## Strain along [110] under uniaxial stress as a control on the mean nearest-neighbour distance of K3BrCl2 (I4/mmm)

We sought the strain along [110] under uniaxial stress at which the mean nearest-neighbour distance of K3BrCl2 (I4/mmm) reached 3.126 Å to within 0.001 Å, using PBEsol calculations in VASP. The search was limited to the settings for which runs were possible, namely 0, +1, +2 and +3 %.

A first run at 0 % gave 3.130 Å. Because the first run, at an extreme setting, already gave a value that was too high, the search could only move in one direction. +2 % came next and gave 3.122 Å. A linear estimate from the last two runs put the target near +1.0 %, so we ran at +1 %, the closest setting available. It gave 3.126 Å. This was within the tolerance, and the search ended after three runs.